Searching films with (11-20) faces for a target ionisation energy

To find an ionisation energy of 5.83 eV within 0.07 eV among 13 films with (11-20) faces, the candidates are calculated one by one with HSEsol in VASP. The crystal structures used in these calculations had previously been relaxed with PBE. Earlier calculations provide the band gap for all candidates. These values are collected below.

\begin{tabular}{lrrr}
\hline
candidate & crystal structure & film & band gap (eV) \\
\hline
Al2PN(11-20) & P3m1 & 7.0 Å & 2.3 \\
InCuO2(11-20) & P6\_3/mmc & 8.4 Å & 1.4 \\
Ge2SnTeSe2(11-20) & P3m1 & 4.1 Å & 1.5 \\
MgCdSe2(11-20) & P3m1 & 8.6 Å & 2.9 \\
MgZnSeS(11-20) & P3m1 & 6.1 Å & 3.6 \\
GeTe(11-20) & R3m & 8.5 Å & 1.0 \\
Ga4BiSbP2(11-20) & – & 8 Å, Bi at the surface & 1.5 \\
Al2InP3(11-20) & P3m1 & 6.0 Å & 1.3 \\
B2PN(11-20) & R3m & 5.8 Å & 2.0 \\
Al2CS(11-20) & R3m & 10.4 Å & 1.7 \\
AlGa2Sb2As(11-20) & P3m1 & 8.6 Å & 1.4 \\
ZnCdTe2(11-20) & P3m1 & 6.8 Å & 2.6 \\
CdS(11-20) & NiAs type & 3.8 Å & 3.0 \\
\hline
\end{tabular}

The choice of candidates is guided by earlier results for films with (11-20) faces, in which a larger band gap mostly coincides with a higher ionisation energy. The first candidate is InCuO2(11-20), with an ionisation energy of 5.54 eV. Because the result is too low, Al2CS(11-20) is calculated next. Its band gap of 1.7 eV is larger, and it yields 5.31 eV. Against the rule of thumb, the result for Al2CS(11-20) lies further from the target. The band gap alone does not determine the outcome, so the search proceeds. To raise the value, the next candidate is Al2PN(11-20), with a larger band gap of 2.3 eV. Its result is 5.84 eV. This is the crystal that was looked for, and the search ends.